**The share of Cd replaced by Ga at which CdCN2 (R-3m) reaches a target maximum gap near the Fermi level**

Which share of Cd replaced by Ga gives CdCN2 (R-3m) a maximum gap near the Fermi level of 2.738 eV, within 0.100 eV? We address this with TASK calculations in VASP 6.6.1. The geometries come from an earlier relaxation with r2SCAN. Calculations are available only at 0, 6.25, 12.5 and 25 %.

Our first run uses 25 % and returns 1.568 eV. The first run used a setting at one end of the range and gave a value that is too low. Only settings on one side remain. The next run therefore uses 12.5 %, which gives 2.715 eV. At 12.5 %, we obtain 2.715 eV. This satisfies the target of 2.738 eV.